Among 8 crystals of three elements, one with a maximum zone-centre phonon frequency without LO shift of 301.18 cm⁻¹ is sought. The tolerance is 7.00 cm⁻¹. Calculations use PBEsol in GPAW and cover one candidate per run. Input data: the mean nearest-neighbour distance of each candidate, from earlier calculations.

```
candidate	mean nearest-neighbour distance (Å)
LiMgSn (half-Heusler)	2.7527
TiVSi2 (Cmmm)	2.5081
CaCu2Se2 (P-3m1)	2.5522
Al5SbAs4 (Imm2)	2.4796
Ba3GeS4 (Pm-3m)	3.0895
MgSnO3 (cubic perovskite)	2.1553
Cs3CuGe4 (Pmmn)	2.8905
Cs2NaF3 (P-3m1)	2.7231
```

Guide for the search: earlier results for crystals of three elements. In these, the maximum zone-centre phonon frequency without LO shift is mostly lower where the mean nearest-neighbour distance is larger.

The first candidate is Ba3GeS4. Its maximum zone-centre phonon frequency without LO shift comes out as 213.41 cm⁻¹. Too low. The next pick is Cs3CuGe4, whose mean nearest-neighbour distance is smaller, at 2.8905 Å. It gives 270.87 cm⁻¹. A straight line through the last two results puts the target at a mean nearest-neighbour distance of about 2.7855 Å. Among those left, LiMgSn comes nearest, at 2.7527 Å. It gives 389.97 cm⁻¹. Outcome: no crystal found. Range expected for the mean nearest-neighbour distance: 2.7527 Å to 2.8905 Å. This range follows from the results so far and the search rule. No untried candidate lies within it. Closest result: 270.87 cm⁻¹, obtained for Cs3CuGe4. Runs made in total: three runs.